We want to find, among 10 crystals that contain iridium, one whose formation energy is -0.822 eV/atom to within 0.060 eV/atom. Each candidate is calculated in turn with PBE+U in VASP.

Earlier calculations provide the volume per atom of each candidate, and we list these values here.

| candidate | volume per atom (Å³) |
|---|---|
| CoIrPb3O6 (R-3c) | 14.93 |
| Eu2Ir3Pb5 (Cmc2_1) | 24.69 |
| Sr3NiIr2O9 (P6_3/mmc) | 13.02 |
| GdPt3IrAs6 (C2/c) | 19.84 |
| EuIr4C4 (P4_2/nmc) | 15.14 |
| MgNi3Ir4O12 (Im-3) | 10.78 |
| Zn2Fe2Ir2O9 (P-3c1) | 10.84 |
| Gd3Ir6Si2Ge (P6_3/mmc) | 17.46 |
| V2Ir2O7 (Fd-3m) | 10.66 |
| Gd3In5Ir6 (Immm) | 20.91 |

The choice is guided by a trend seen in earlier results for crystals that contain iridium: a larger volume per atom mostly comes with a higher formation energy.

A first calculation for MgNi3Ir4O12 yields a formation energy of -1.191 eV/atom.

Since the result is too low, we move to CoIrPb3O6, whose volume per atom of 14.93 Å³ is larger. Its result is -1.239 eV/atom.

With CoIrPb3O6 the result moved away from the target, so the volume per atom does not account for everything. Since the result is too low, we move to Gd3Ir6Si2Ge, whose volume per atom of 17.46 Å³ is larger. Its result is -0.846 eV/atom.

That settles the search: this crystal is the one that was looked for.